The formation energy of Si3Ge3N8 (Pm) should reach -0.8638 eV/atom, within 0.0300 eV/atom. The share of Ge replaced by Zr needed for this is found from PET-MAD-S 1.6 calculations in UPET 0.3.1. Calculations are available only at the following settings: 0, 33.3, 66.7 and 100 %.

At 66.7 %, the first run yields -1.1317 eV/atom. This is too low, and one run does not show which way to go. A second run at 100 % gives -1.3116 eV/atom.

Going the other way, the run at 33.3 % gives -0.8809 eV/atom. With this value inside the tolerance, the search is complete after three runs.